I sought the pressure at which the density of Ti2CS (P6_3/mmc) comes to 5.06 g/cm³ with a tolerance of 0.01 g/cm³, running LDA calculations in SIESTA 5.4.2 at several settings. The available data are limited to the settings 0, 2, 4 and 8 GPa.

A first calculation at 0 GPa yields 4.88 g/cm³. The search has so far produced a value that is too low. As pressure raises the density, the setting to try next is 4 GPa. Its result is 4.97 g/cm³. From the last two runs, a linear estimate puts the target at roughly 8.0 GPa. At 8 GPa, the nearest available setting, the result is 5.06 g/cm³. This meets the target of 5.06 g/cm³ within the tolerance, which concludes the search.